We search 12 crystals of two elements for one with a density of 4.03 g/cm³, within 0.20 g/cm³. Each candidate is calculated separately with GFN1-xTB in tblite. Known values of the mean atomic mass for the candidates:

```
candidate  structure  mean atomic mass (u)
BeSe       NiAs type                  44.0
SiSn            Pmma                  73.4
Si5Sn          P-6m2                  43.2
Nb5Se4          I4/m                  86.7
SiGe3           P2/m                  61.5
Nb15Sn         Pm-3m                  94.5
BN               R3m                  12.4
TiN         P6_3/mmc                  30.9
CuBr        P6_3/mmc                  71.7
Bi2Se3          Pnma                 131.0
AgI         wurtzite                 117.4
SiGe              P1                  50.4
```

For crystals of two elements, those with a higher mean atomic mass mostly have a higher density. We use this to choose the next candidate.

We calculate SiGe3 first and get 4.31 g/cm³.

Above target. SiGe has a lower mean atomic mass, 50.4 u, and gives 3.96 g/cm³.

That is the crystal we were after. The search ends.